The target is an effective hole mass of 2.087 mₑ for SO2 (Aea2), within 0.005 mₑ, and the setting to find is the strain along [010] under uniaxial stress. The runs used HSE06+D3 in VASP. Runs are possible only at -2, -1, 0, +1 and +2 %.

The first setting is 0 %. The result is 2.034 mₑ. Since the result is too low and a single run shows no direction, I ran -1 % next. It gives 2.011 mₑ. A linear estimate through the last two runs gives about +2.3 %. +2 % is the nearest setting there, with 2.090 mₑ. This lies within the tolerance of the target, which ends the search.